## Search among scandium-doped crystals that contain oxygen for a given maximum gap near the Fermi level

This memo covers a search through 9 scandium-doped crystals that contain oxygen for a maximum gap near the Fermi level of 2.70 eV, with a tolerance of 0.06 eV. I run PBEsol calculations in Quantum ESPRESSO on one candidate at a time.

For each candidate, the change in volume per atom is known from earlier calculations:

| candidate | crystal structure | defect | change in volume (%) |
|---|---|---|---|
| HfTiO4 | Pmn2_1 | Sc-doped, cell of 24 atoms | 2.62 |
| Ba2TiSnO6 | Fm-3m | Sc-doped, cell of 40 atoms | 1.83 |
| MgO2 | R-3m | Sc-doped, cell of 24 atoms | 2.83 |
| ZrHf3O8 | P-42m | Sc-doped, cell of 24 atoms | -0.01 |
| SrHf2PbO6 | I-42m | Sc-doped, cell of 40 atoms | -0.55 |
| TiO2 | Pnma | Sc-doped, cell of 24 atoms | 3.56 |
| ZrTiO4 | I-4m2 | Sc-doped, −1% biaxial strain in the (001) plane, cell of 30 atoms | 1.28 |
| TiSnPb2O6 | P4mm | Sc-doped, cell of 40 atoms | 0.44 |
| LaYAl2O6 | Imm2 | Sc-doped, cell of 40 atoms | -1.44 |

Earlier results for scandium-doped crystals that contain oxygen show that those with a larger change in volume per atom mostly have a smaller maximum gap near the Fermi level. This relation guides the choice among the candidates.

1. Starting with Sc-doped LaYAl2O6, I obtain a maximum gap near the Fermi level of 3.84 eV.
2. Above the target, so next comes Sc-doped ZrTiO4, whose change in volume per atom is larger at 1.28 %. It gives 2.68 eV.

The result meets the target value 2.70 eV, so this is the crystal I was looking for.